Crystals that contain yttrium: search for a crystal with the required band gap

Among 10 crystals that contain yttrium, a crystal with a band gap of 1.16 eV (tolerance 0.10 eV) was sought. Each candidate was calculated in turn with PBE in CP2K.

Earlier calculations had given the following values of volume per atom for the candidates.

```
candidate	structure	volume per atom (Å³)
YSc3GaN5	Cm	11.99
Y2PtSnO6	R-3	14.38
Y2AlN3	I4/mmm	13.27
YNb	Cm	24.71
LuYAl2O6	P4/mmm	10.11
LaYGa2O6	I-42m	11.80
YAlN2	R-3m	11.64
Y3Ga2InN6	Cm	13.17
Y6SnPb	P4/mmm	28.99
La2YScO6	Pm	16.93
```

For crystals that contain yttrium, earlier results indicated that the band gap was mostly smaller where the volume per atom was larger. The search made use of this.

The search started with Y2AlN3, which gave 0.51 eV. Too low. The next candidate, YAlN2, had a smaller volume per atom (11.64 Å³) and gave 0.71 eV. With the result too low, the search moved to a smaller volume per atom: LuYAl2O6 (10.11 Å³), which gave 2.96 eV. Result: no crystal found. The rule used for the search, together with the results obtained, indicated a volume per atom between 10.11 Å³ and 11.64 Å³. None of the candidates not yet tried lay within those limits. The closest was YAlN2, at 0.71 eV. In total, three runs were made.